**Strain along [110] under uniaxial stress needed to reach a target mean nearest-neighbour distance in NbP (I4_1md)**

Using PET-OMAD-S in UPET 0.3.1, we determine at which strain along [110] under uniaxial stress the mean nearest-neighbour distance of NbP (I4_1md) comes to 2.476 Å, within 0.002 Å. The data set covers the settings -3, -2, -1 and 0 % and no others.

The first run, at 0 %, gives 2.519 Å. Because stretching a crystal usually moves its atoms apart, a result that is too high tells us which side to search on. The next run uses -1 % and gives 2.508 Å. The value came closer to the target but did not reach it, so the next run is at -2 %, further along. The result is 2.491 Å. A linear estimate from the last two results puts the target near -2.9 %. We run the closest available setting, -3 %, and obtain 2.475 Å. That result is close enough to the target of 2.476 Å, and no further runs are needed.

Each run mentioned above appears in the table below, listed in the order of execution.

| strain (%) | mean nearest-neighbour distance (Å) |
|---|---|
| 0 | 2.519 |
| -1 | 2.508 |
| -2 | 2.491 |
| -3 | 2.475 |